The aim was to find the strain along [010] under uniaxial stress for which the volume per atom of TaNbAsP (Cm) equals 17.048 Å³ within 0.010 Å³. All runs used SevenNet-l3i5 in SevenNet 0.13.0. Calculations are available only at the following settings: -2.4, -1.2, 0, +1.2 and +2.4 %.

The search started at 0 % with a result of 16.969 Å³. Because stretching a crystal usually gives it more volume, a value that is too low indicates on which side the target lies. The next run was therefore made at +2.4 % and yielded 17.072 Å³. The runs at 0 % and +2.4 % enclose the target, and the next run, at +1.2 %, gives 17.020 Å³. The search ends without a setting that meets the tolerance. The target of 17.048 Å³ falls between the results obtained at +1.2 % and +2.4 %, which are adjacent among the available settings. The nearest value, 17.072 Å³, belongs to +2.4 %. A straight line between the two results would reach the target at about +1.8 %.

The calculations described above are listed in the following table in the order in which they were performed.

```
strain (%)  volume per atom (Å³)
0                         16.969
2.4                       17.072
1.2                       17.020
```